## Selecting from crystals of space group R-3m that contain oxygen by minimum direct gap

The aim is to find which of 8 crystals of space group R-3m that contain oxygen has a minimum direct gap of 2.0 eV, to within 0.1 eV. The minimum direct gap is calculated for one candidate at a time with LDA (VWN) in FLEUR. Before these calculations, the structures had been relaxed using PBEsol. For each candidate, the mean atomic mass is known in advance:

| candidate | mean atomic mass (u) |
|---|---|
| ZrTiO4 | 33.85 |
| LiInO2 | 38.44 |
| LiAlO2 | 16.48 |
| Mg3ZnO4 | 25.29 |
| LiGaO2 | 27.17 |
| MgZnO2 | 30.42 |
| NaInO2 | 42.45 |
| RbKSn2O3 | 58.57 |

Earlier results for crystals of space group R-3m that contain oxygen show that those with a higher mean atomic mass mostly have a smaller minimum direct gap, which guides the choice of candidate.

The first calculation, for LiGaO2, gives a minimum direct gap of 4.2 eV. Since this lies above the target, the next candidate is NaInO2, with a higher mean atomic mass of 42.45 u. It gives 2.0 eV. The search is complete after two runs, as this is the crystal sought.